This section determines the share of Si replaced by Ge required for Ta2PtWSi4 (Pm) to reach a formation energy of -0.02 eV/atom within 0.01 eV/atom. All runs were performed in Quantum ESPRESSO 7.5 at the PBE level. Runs can be carried out at 0, 25, 50, 75 and 100 % and at no other settings.

The search was started at 50 %, where a value of -0.05 eV/atom was obtained.
The value falls short of the target, and with a single point the direction of change is unknown. A second calculation at 0 % gave -0.21 eV/atom.
Since the result departed further from the target, the search was continued on the other side at 75 %, where 0.00 eV/atom was obtained.
Between 50 % and 75 %, two adjacent settings, the target of -0.02 eV/atom is crossed, but neither result is close enough to it. The nearest value is 0.00 eV/atom, for 75 %. By linear interpolation, the target would be reached at about 65 %.